Tuning the lattice parameter c of Zr2Ge2TeO (P4mm) by varying the pressure

At which pressure does the lattice parameter c of Zr2Ge2TeO (P4mm) come to 8.8205 Å, within 0.0100 Å? This is found out here by a series of calculations with PBE, carried out in the unnamed plane-wave code. Runs are restricted to a fixed set of settings, namely 0, 2.5, 5, 7.5 and 10 GPa.

The first run is made at 0 GPa, and a value of 9.0776 Å is obtained. The result obtained so far is too high. This can be corrected by using the fact that pressure usually shortens the lattice parameters. On that basis 5 GPa is chosen, giving 8.9100 Å. A linear estimate from the last two runs puts the target at about 7.7 GPa. Since the nearest setting that can be used is 7.5 GPa, the next run is made there. It gives 8.8449 Å. The last step went in the right direction but not far enough. The next run is therefore made further on, at 10 GPa, and gives 8.7872 Å. The search ends here without success. Between 7.5 GPa and 10 GPa there is no further setting, and the target of 8.8205 Å is passed somewhere between their results, yet both lie outside the tolerance. 7.5 GPa gives the nearest value, 8.8449 Å. Interpolating linearly, about 8.6 GPa would be needed.